## Adjustment of biaxial strain in the (010) plane to a target mean nearest-neighbour distance in Ga2O3 (C2/m)

Calculations with PBE, carried out in Quantum ESPRESSO 7.5, are used to find the biaxial strain in the (010) plane at which Ga2O3 (C2/m) has a mean nearest-neighbour distance of 1.892 Å, to within 0.001 Å. At settings other than 0, +0.5, +1 and +1.5 %, no runs could be done.

At 0 %, the first calculation yields 1.889 Å.

The current result is too low, and stretching a crystal usually moves its atoms apart. This fixes the side on which the next setting is chosen. At +0.5 % the calculation gives 1.892 Å.

The result therefore agrees with the target of 1.892 Å within the tolerance, and no further run is needed.